### Finding the pressure at which ZrTiO4 (R-3m) has the desired mean nearest-neighbour distance

The aim is to find the pressure at which the mean nearest-neighbour distance of ZrTiO4 (R-3m) comes to 2.131 Å, within 0.001 Å. Calculations with rigid-ion Morse in LAMMPS are used for this. Only the settings 0, 1.5, 3 and 6 GPa are available for runs.

At 0 GPa, the first calculation yields 2.136 Å. As pressure usually brings the atoms closer together, and the present result is too high, the setting 3 GPa lies on the appropriate side. Its run gives 2.127 Å. By a linear estimate from the last two runs, the target lies near 1.7 GPa. The closest available setting, 1.5 GPa, gives 2.131 Å. The result lies within the tolerance of the target value, so the search is complete after three runs.